Searching among crystals of space group R-3 for a crystal with a target effective hole mass

The task is to find, among 11 crystals of space group R-3, one with an effective hole mass of 2.10 mₑ ± 0.05 mₑ. Candidates are calculated one after another with PBE in SIESTA 5.4.2. Structural relaxation was not part of these runs. It had been done before, with PBEsol.

The table below summarises the band gap for each candidate, taken from earlier calculations.

<table>
<tr><th>candidate</th><th>band gap (eV)</th></tr>
<tr><td>MnGeO3</td><td>1.2</td></tr>
<tr><td>TiMnO3</td><td>1.3</td></tr>
<tr><td>La4ZrHf2O12</td><td>4.1</td></tr>
<tr><td>ScGa3O6</td><td>3.3</td></tr>
<tr><td>TaNbAg2O6</td><td>1.4</td></tr>
<tr><td>La4Zr2HfO12</td><td>4.1</td></tr>
<tr><td>HfCdB2O6</td><td>4.1</td></tr>
<tr><td>Al3InO6</td><td>3.7</td></tr>
<tr><td>La4Hf3O12</td><td>4.3</td></tr>
<tr><td>InAg6AuS4</td><td>0.6</td></tr>
<tr><td>Li2NbBiO6</td><td>1.4</td></tr>
</table>

In earlier results for crystals of space group R-3, those with a larger band gap mostly had a smaller effective hole mass. This trend is used to decide which candidate to try next. TiMnO3 is calculated first, and its effective hole mass is 2.48 mₑ. The result lies above the target, which points to a larger band gap. The next candidate is ScGa3O6, with 3.3 eV, and it gives 2.07 mₑ. This value satisfies the tolerance, and the search among the crystals stops with this one.